We searched 13 crystals of four elements for one with a band gap of 2.1 eV, to within 0.1 eV. Candidates were calculated one after the other with rVV10 in VASP. For each candidate, the mean nearest-neighbour distance is already known from earlier calculations, as listed below.

\begin{tabular}{lrr}
\hline
candidate & structure & mean nearest-neighbour distance (Å) \\
\hline
ScZnGaO4 & R3m & 1.9958 \\
MgGeSn2O4 & Pm & 2.0705 \\
TaNb2CN2 & P-6m2 & 2.2473 \\
NbWTeSe3 & P3m1 & 2.6448 \\
ScPbAsI2 & P-6m2 & 3.0208 \\
ReMo3Te4S4 & P3m1 & 2.5848 \\
Ti4AlGeC2 & P-6m2 & 2.3038 \\
MgGe2SnO4 & Amm2 & 2.0427 \\
GeBi2Sb2Te7 & P3m1 & 3.1014 \\
Bi5SbTe3Se3 & P3m1 & 3.0748 \\
H4SeCN2 & P-42\_1m & 1.1727 \\
ZrHfPb2O6 & P4mm & 2.1586 \\
Hf2SiGeO8 & I-4m2 & 1.7776 \\
\hline
\end{tabular}

Among crystals of four elements, a larger mean nearest-neighbour distance mostly goes with a smaller band gap, according to earlier results. This guides which candidate to try next. We started with H4SeCN2, which gives 3.1 eV. This is too high, so the next candidate should have a larger mean nearest-neighbour distance. We chose Hf2SiGeO8, with a mean nearest-neighbour distance of 1.7776 Å, which gives 4.4 eV. For Hf2SiGeO8, the value moved away from the target instead of toward it. Clearly the mean nearest-neighbour distance is not the only factor, but the search goes on. Since the result is too high, we moved to a larger mean nearest-neighbour distance and calculated NbWTeSe3 (2.6448 Å), obtaining 0.0 eV. A linear estimate from the last two results places the target near a mean nearest-neighbour distance of 2.2309 Å. The closest remaining candidate is TaNb2CN2, at 2.2473 Å, which gives 0.0 eV. The value lies below the target. A crystal with a smaller mean nearest-neighbour distance is therefore next: ScZnGaO4, whose mean nearest-neighbour distance is 1.9958 Å. It gives 2.1 eV. The calculation for ScZnGaO4 gives 2.1 eV, which is close enough to 2.1 eV. This took five runs in all.